### Matching a set density within crystals of space group P4/mmm that contain oxygen

Question: which of 11 crystals of space group P4/mmm that contain oxygen has a density of 6.9 g/cm³, within 0.2 g/cm³? We calculate the density with PBE in VASP 6.6.1, one candidate at a time.

Known beforehand, the mean atomic mass of the candidates:

```
candidate  mean atomic mass (u)
AlBO2                      17.4
SrCaSO                     43.9
Ga2GeO3                    43.3
Nb2SnB2O                   57.0
BaZr2O5                    50.0
La2O                       97.9
Sc2SO                      34.5
BePd3O4                    49.0
Li2O                       10.0
In3GeO2                    74.8
Al5O3                      22.9
```

In earlier results for crystals of space group P4/mmm that contain oxygen, mean atomic mass and density mostly rise together: a higher mean atomic mass, a higher density. That tells us where to look. We start with In3GeO2, which gives 4.2 g/cm³. The value falls short. A higher mean atomic mass should help, so La2O, at 97.9 u. It gives 7.0 g/cm³. That settles it. This crystal is the one looked for.